## Which of the crystals that contain phosphorus has the wanted minimum direct gap

We search 10 crystals that contain phosphorus for a minimum direct gap of 0.4 eV, within 0.1 eV. Candidates are calculated one by one with HSE06 in PySCF. The structures were relaxed beforehand with PBEsol. The candidates and their known mean atomic mass are as follows.

| candidate | mean atomic mass (u) |
|---|---|
| In4As3P (Amm2) | 89.4 |
| AlBPN (P3m1) | 20.7 |
| Al2AsP (P-4m2) | 40.0 |
| Ga4SbAs2P (Pmm2) | 72.7 |
| Al3P2N (P3m1) | 26.2 |
| Ga4As3P (P-4m2) | 66.8 |
| Ga2AsP (P3m1) | 61.3 |
| Al4As3P (Amm2) | 45.5 |
| GaAlP2 (Pmc2_1) | 39.7 |
| Ga4As3P (Amm2) | 66.8 |

A guide for crystals that contain phosphorus: when the mean atomic mass is higher, the minimum direct gap is mostly smaller. Earlier results show this.

First comes Ga2AsP, with a result of 1.6 eV.

This lies above the target. We move to a higher mean atomic mass and pick In4As3P (89.4 u). It gives 0.4 eV.

This crystal fits. No further candidate is needed.